The task is to find which of 9 crystals that contain tin has a minimum direct gap of 2.42 eV, within 0.02 eV. Single-candidate runs with PBE0@PBE in GPAW 26.7.0 are used. The crystal structures were relaxed beforehand with r2SCAN+D3(BJ).

The following table gives the mean atomic mass, known beforehand, for every candidate.

```
candidate          mean atomic mass (u)
Pt2SnSe3S3 (P3m1)                 93.55
ZrSn2Se3S3 (Cm)                   73.53
GeSn3S8 (P2/m)                    57.10
ZnSn2O3 (Cmm2)                    58.47
SiSnSe3S (P3m1)                   69.29
SnS2 (CdI2 type)                  60.94
MoSnS4 (P-6m2)                    57.15
Zr2PtSnS8 (C2/m)                  62.73
SnSeS (P6_3mc)                    76.58
```

The selection uses a trend seen in earlier results for crystals that contain tin: a higher mean atomic mass mostly comes with a smaller minimum direct gap.

The first candidate is SnS2. Its minimum direct gap comes out as 3.45 eV. Since the result exceeds the target, the search turns to Pt2SnSe3S3, whose mean atomic mass is higher, at 93.55 u. Its result is 2.06 eV. The result is too low. ZrSn2Se3S3, with a lower mean atomic mass of 73.53 u, follows and gives 2.14 eV. Below target, so the next choice is Zr2PtSnS8, with a lower mean atomic mass of 62.73 u. It yields 2.42 eV. This is within the tolerance of the target, so this crystal is the one sought.